A search for a wanted elastic constant C13 among crystals of two elements

The question is which of 13 crystals of two elements has an elastic constant C13 of 48.95 GPa, within 2.00 GPa. The elastic constant C13 is calculated for one candidate at a time, with PBE+D3 in CP2K. Earlier calculations give the formation energy of each candidate. The table lists them.

| candidate | structure | formation energy (eV/atom) |
|---|---|---|
| BaLi2 | P6/mmm | 0.02 |
| RbC8 | P6/mmm | -0.11 |
| Sb2Se3 | R-3m | -0.26 |
| BiTe | P-3m1 | -0.24 |
| BaSb2 | P6/mmm | -0.67 |
| ZnO | wurtzite | -1.45 |
| HgTe | wurtzite | -0.09 |
| Ba2O3 | I4_1md | -2.13 |
| SiPb3 | P3m1 | 0.42 |
| Ba2S3 | I4_1md | -1.78 |
| CdTe | wurtzite | -0.42 |
| Bi2Se3 | R-3m | -0.40 |
| P2Se3 | R-3m | 0.02 |

Among crystals of two elements, a higher formation energy mostly goes with a lower elastic constant C13. Earlier results show this. We use it to choose the next candidate.

We start with SiPb3. The calculation gives 19.35 GPa.

The value is too low. We therefore choose a crystal with a lower formation energy. That crystal is BaSb2, with -0.67 eV/atom. It gives 12.20 GPa.

The result for BaSb2 moved away from the target. This goes against the rule of thumb. So the formation energy is not all that counts. The search goes on. Since the result is too low, the next candidate has a lower formation energy. It is Ba2S3, whose formation energy is -1.78 eV/atom. The calculation gives 27.66 GPa.

The result is too low. The search moves to a lower formation energy. The next candidate is Ba2O3, at -2.13 eV/atom. It yields 50.33 GPa.

This value is close enough to 48.95 GPa. The search is complete after four runs.